Search for the biaxial strain in the (0001) plane that gives GaAlN2 (P3m1) the wanted isotopically pure lattice thermal conductivity at 300 K

The aim is to find the biaxial strain in the (0001) plane at which GaAlN2 (P3m1) has an isotopically pure lattice thermal conductivity at 300 K of 166 W/(m K) (within 3 W/(m K)), using PBEsol calculations carried out with VASP. Runs are restricted to 0, +1, +2 and +3 %.

At 0 %, the initial value is 187 W/(m K). The first run was made at one end of the available range, and its result was too high. Only settings on one side of it therefore remain, and the next run uses +1 %, which gives 166 W/(m K). This lies within the tolerance, so the search ends here.